### Searching crystals that contain molybdenum for a wanted formation energy

The question is which of 12 crystals that contain molybdenum has a formation energy of -0.725 eV/atom, within 0.020 eV/atom. The formation energy is calculated for one candidate at a time with PBE+D3(BJ) in GPAW 26.7.0. The following table gives the known mean atomic mass for every candidate.

| candidate | mean atomic mass (u) |
|---|---|
| Mo3SnS8 (Pmm2) | 55 |
| CrMoS3O3 (Pm) | 37 |
| ReMo3Se3S5 (Pm) | 73 |
| NbMoTe2Se2 (Pm) | 100 |
| WMoTe4 (P2_1/m) | 132 |
| HfMoSe4 (P2/m) | 98 |
| NbVMo2S8 (P-6m2) | 49 |
| ZrMo2S6 (Cm) | 53 |
| MoSnS4 (Pmmn) | 57 |
| Mo2TeSeS2 (Pm) | 77 |
| VW2MoSe8 (P3m1) | 96 |
| Mo2SeS3 (P-6m2) | 61 |

For crystals that contain molybdenum, earlier results suggest that a higher mean atomic mass mostly goes with a higher formation energy, and the choice of candidates follows this.

I start with CrMoS3O3, which gives -0.996 eV/atom. The value falls short, so I move to Mo2SeS3, where the mean atomic mass is higher (61 u). It gives -0.927 eV/atom. The last two results, on a straight line, call for a mean atomic mass near 131 u. WMoTe4 comes closest with 132 u and gives -0.177 eV/atom. A linear estimate from the last two results gives a mean atomic mass of about 80 u. The closest remaining candidate is Mo2TeSeS2 (77 u). Its result is -0.728 eV/atom. That matches the target of -0.725 eV/atom, and the search stops after four runs.